At which biaxial strain in the (0001) plane does the density of CdS (wurtzite) reach 4.673 g/cm³, within 0.006 g/cm³? Calculations with PBE in Quantum ESPRESSO are used to find it. The choice of setting is restricted to -2.4, -1.6, -0.8 and 0 %.

At 0 %, the result is 4.585 g/cm³.
The current value is too low. Since stretching a crystal usually lowers its density, the next run uses −0.8 %, which gives 4.627 g/cm³.
A straight line through the last two runs reaches the target at about −1.68 %. The nearest available setting is −1.6 %, which gives 4.670 g/cm³.
That meets the target of 4.673 g/cm³. Search complete.